At which biaxial strain in the (0001) plane does the density of Sc4Ga2PtIr (R-3m) hit 8.13 g/cm³, within 0.01 g/cm³? We find out by running PET-OMat-S calculations in UPET. For this study, runs are limited to -1.6, -0.8, 0, +0.8 and +1.6 %, with nothing in between.

Our first run is at +0.8 %. It comes out at 7.98 g/cm³.

So far the result is too low. We know that stretching a crystal usually lowers its density, so that points to 0 % as the next setting. It gives 8.06 g/cm³.

A straight line through the last two runs reaches the target at about -0.70 %. The nearest available setting is -0.8 %, which gives 8.13 g/cm³.

This one is within tolerance. -0.8 % gives 8.13 g/cm³ against a target of 8.13 g/cm³, found in three runs.